Calculations with PET-MAD-S 1.6+D3(BJ) in UPET 0.3.1 are used to determine the biaxial strain in the (001) plane at which the volume per atom of GaP (zinc blende) equals 19.932 Å³, within a tolerance of 0.030 Å³. The setup permits calculations at -3, -2, -1 and 0 %, and no other values can be chosen.

The run at −1 % serves as a starting point and gives 19.707 Å³. It is known that stretching a crystal usually gives it more volume. With the present value too low, the search therefore continues with 0 %, and the result is 19.915 Å³. This agrees with the target of 19.932 Å³ within the tolerance, which concludes the search after two runs.